Calculations with PBEsol in VASP 6.6.1 are used to find the biaxial strain in the (001) plane at which the volume per atom of SiO2 (Ima2) comes to 18.53 Å³, allowing a deviation of 0.06 Å³. It should be understood that results can be obtained solely at -1.6, -0.8, 0, +0.8 and +1.6 %.

A first calculation at 0 % yields 18.20 Å³. The value obtained so far is too low. Since stretching a crystal usually gives it more volume, the next run is made at +1.6 %, which gives 18.88 Å³. According to a straight line through the last two points, the target lies at about +0.78 %. Of the available settings, +0.8 % is nearest. It yields 18.52 Å³. This result agrees with the target of 18.53 Å³ within the tolerance, and the search ends after three runs.